A value of the share of Ga replaced by In is sought for which GaSb (zinc blende) has a lattice parameter a of 6.2228 Å, within 0.0200 Å. The lattice parameter a is calculated with LDA using GPAW. The available settings are restricted to 0, 25, 50, 75 and 100 %.

The search is begun at 25 %, where 6.1432 Å is found. As the result is too low and a single run does not indicate the direction, a second calculation is performed at 75 %, yielding 6.3304 Å.

From a straight line through the two latest points, the target is expected at about 46 %. A run at 50 %, the nearest possible setting, gives 6.2368 Å. The tolerance is met, and no further runs are needed. In all, three runs were made.

The runs described above are listed below in the order in which they were carried out.

| share replaced (%) | a (Å) |
|---|---|
| 25 | 6.1432 |
| 75 | 6.3304 |
| 50 | 6.2368 |